### Matching a target mean nearest-neighbour distance within crystals that contain lead

Which of 14 crystals that contain lead comes to a mean nearest-neighbour distance of 2.1179 Å, give or take 0.0400 Å? To find out, MACE-MPA-0 calculations in MACE 0.3.16 are run for one candidate at a time. The candidates are listed below together with their known mean atomic mass.

```
candidate              mean atomic mass (u)
Pb5Se3S2 (C2/m)                       133.7
BaTiSnPbO6 (F-43m)                     60.7
MnPbS3 (P6_3mc)                        71.7
SrPbO3 (I4/mcm)                        68.6
Cs4CaPb3Br12 (Im-3m)                  107.6
RhPb2 (I4/mcm)                        172.4
SrTiSnPbO6 (P4/mmm)                    55.7
Cs2SnPbCl6 (P4/mmm)                    80.4
AgPbI3 (Cmcm)                         139.2
Pb3Se2S (P-3m1)                       135.3
BaSrHfPbO6 (P4_2/mmc)                  70.7
Sc2SnPbO6 (P4/mmm)                     51.2
ZrHfSnPbO6 (F-43m)                     69.2
MgAl4PbO8 (F-43m)                      33.4
```

Among crystals that contain lead, a higher mean atomic mass has generally gone together with a larger mean nearest-neighbour distance in earlier results, which helps to decide which candidate to try. The search opens with Pb5Se3S2, for which the result is 3.0375 Å. As the result is too high, the search moves to a lower mean atomic mass and takes Sc2SnPbO6 (51.2 u), which comes out at 2.1588 Å. That is too high, so a crystal with a lower mean atomic mass is chosen next: MgAl4PbO8, whose mean atomic mass is 33.4 u. It gives 1.9853 Å. After three runs, the closest result remains that of Sc2SnPbO6, at 2.1588 Å. The search rule and the values obtained so far indicate that the wanted crystal has a mean atomic mass between 33.4 u and 51.2 u, and as no untried candidate lies in that range, the search ends without a match.